We want to know at which biaxial strain in the (0001) plane the density of Ti2AlC (P6_3/mmc) comes to 4.02 g/cm³, allowing 0.01 g/cm³ either way. PBE calculations in Quantum ESPRESSO will tell us. Keep in mind that runs exist for -1.5, -0.75, 0, +0.75 and +1.5 % only.

The calculation at 0 % comes out at 4.00 g/cm³. At this point the result is too low, and stretching a crystal usually lowers its density. The search therefore continues with −1.5 %, which yields 4.10 g/cm³. We know the target lies between the results at −1.5 % and 0 %. So we calculate at −0.75 %, between these two, and obtain 4.05 g/cm³. None of the available settings works. The results for the neighbouring settings −0.75 % and 0 % lie on either side of 4.02 g/cm³, each outside the tolerance. The best we can offer is 0 %, at 4.00 g/cm³. A straight line between the two results gives about −0.30 % for the target.

All runs so far are summarised below, listed in the order in which they were made.

```
strain (%)  density (g/cm³)
0                      4.00
−1.5                   4.10
−0.75                  4.05
```